Target minimum direct gap for ZnTe (zinc blende): search over biaxial strain in the (001) plane

The aim is to find the biaxial strain in the (001) plane at which the minimum direct gap of ZnTe (zinc blende) reaches 1.916 eV, within 0.002 eV. This is determined by calculations with HSE06@PBE in GPAW. All structures were relaxed with PBE before these calculations. Runs can be performed at -1, -0.5, 0, +0.5 and +1 %, and at no other setting.

The first run, at −0.5 %, gives 1.912 eV. Too low so far. The direction cannot be inferred from a single run, so the next run is at +0.5 %, with a result of 1.849 eV. Moving in the opposite direction, the next run at −1 % gives 1.922 eV, as the previous step led away from the target. The search ends without a match. The settings −1 % and −0.5 % are adjacent, and their results bracket the target of 1.916 eV, yet both fall outside the tolerance. The closest result, 1.912 eV, belongs to −0.5 %. A straight line between the two results meets the target at approximately −0.70 %.